The thickness of a hydrogen-capped film with (100) faces at which Si3Sn (P2/m) reaches the band gap I was after

My question here is simple: what thickness of a hydrogen-capped film with (100) faces brings the band gap of Si3Sn (P2/m) to 0.552 eV, give or take 0.020 eV? To find out, I ran SCAN calculations in VASP 6.6.1. All structures were first relaxed with r2SCAN, and the calculations start from those. Only the following settings could be computed: 5.7, 11.4, 17.1 and 22.8 Å.

I began with 11.4 Å, which gives 0.740 eV. The result is too high, and I do not yet know which way to turn. At 22.8 Å, I get 0.495 eV. 11.4 Å and 22.8 Å lie on either side of the target, so 17.1 Å is the natural next step. It gives 0.554 eV. That is close enough to the target of 0.552 eV, so the search ends after three runs.

The table below lists every run I have just described, in the order in which I carried them out.

| thickness (Å) | band gap (eV) |
|---|---|
| 11.4 | 0.740 |
| 22.8 | 0.495 |
| 17.1 | 0.554 |